At which shear strain between [001] and [110] does the minimum direct gap of LaAlO3 (cubic perovskite) come to 4.02 eV, within 0.01 eV? I answered this with r2SCAN calculations in GPAW 26.7.0. The geometries were relaxed with PBE in a separate step before I ran these calculations. The settings are limited to 0, +1.12, +2.25 and +3.38 %, so any run has to use one of them.

The first run, at 0 %, gave 4.10 eV.

My first run used a setting at one end of the available range, and its value was already too high. That left only the settings on one side, so I ran +2.25 % next, which gave 4.00 eV.

The runs at 0 % and +2.25 % bracket the target. I tried +1.12 %, in between, and got 4.06 eV.

This search ended without a match. +1.12 % and +2.25 % are next to each other among the available settings, and their results enclose 4.02 eV, yet both fall outside the tolerance. I record +2.25 % as the closest, with 4.00 eV. Interpolating linearly between them puts the target at about +1.9 %.